Which of the crystals that contain lead comes closest to a target minimum direct gap

The question is which of 12 crystals that contain lead has a minimum direct gap of 5.0 eV, within 0.2 eV. The minimum direct gap is calculated with HSE06@PBE in GPAW, one candidate at a time. All calculations start from structures already relaxed with LDA. The mean atomic mass is already known for every candidate, as listed below.

```
candidate   structure  mean atomic mass (u)
Pb2SeS            R3m                131.36
Pb3TeSe2         C2/m                151.19
Pb2TeSe          R-3m                155.24
HfSnPb2O6      P4/mmm                 80.76
SnPbBi2O6          R3                 83.99
TaAlPb2O6      P4/mmm                 71.83
NbAlPb2O6      P4/mmm                 63.03
TaPb2BiO6        I4/m                 90.03
Cs2MgPbBr6       Pmm2                 97.67
W2Pb3O9          R-3c                 80.95
BaZr2PbO6      P4/mmm                 62.30
PbSe        rock salt                143.09
```

For crystals that contain lead, earlier results suggest that a higher mean atomic mass usually comes with a smaller minimum direct gap, so the choice follows that trend. A first run on NbAlPb2O6 yields 2.3 eV. That is too low, so a crystal with a lower mean atomic mass comes next: BaZr2PbO6, whose mean atomic mass is 62.30 u. It gives 5.1 eV. Close enough: this is the crystal that was wanted.